**Adjusting pressure to reach a target density in Sn (I4/mmm)**

This entry records a search for the pressure at which Sn (I4/mmm) has a density of 6.13 g/cm³, to within 0.04 g/cm³. All runs use PBEsol in the unnamed code. It should be recorded that runs were possible at 0, 0.3, 0.7, 1.5, 3, 5 and 7.5 GPa and at no other settings.

A first calculation was made at 0 GPa. It gave 5.33 g/cm³.

Given that pressure raises the density, a value that is too low indicates on which side the next setting should lie. Accordingly, 0.3 GPa was chosen and gave 5.37 g/cm³.

A straight line through the last two runs reaches the target at about 6.00 GPa. The nearest available setting, 5 GPa, gave 5.91 g/cm³.

A linear estimate from the last two results places the target near 6.91 GPa. The run at 7.5 GPa, the closest setting available, gave 6.15 g/cm³.

The result agrees with the target of 6.13 g/cm³ within the tolerance, so no further runs are needed. The search took four runs.